For YGaN2 (P-4m2), I searched for the pressure that gives a minimum direct gap of 2.788 eV within 0.010 eV, using calculations with G0W0@LDA in ABINIT. The crystal structures used here had already been relaxed with r2SCAN. My calculations are limited to the settings 0, 2.5, 5 and 7.5 GPa.

I began with a run at 0 GPa, which gave 2.616 eV.

I began with the extreme setting, but the value it gave was too low. All remaining settings lay on one side of it. With 2.5 GPa I obtained 2.708 eV.

A straight line through the last two runs reaches the target at about 4.7 GPa. The nearest setting I could use was 5 GPa, and it gave 2.792 eV.

That is close enough to the target of 2.788 eV, and the search ended after three runs.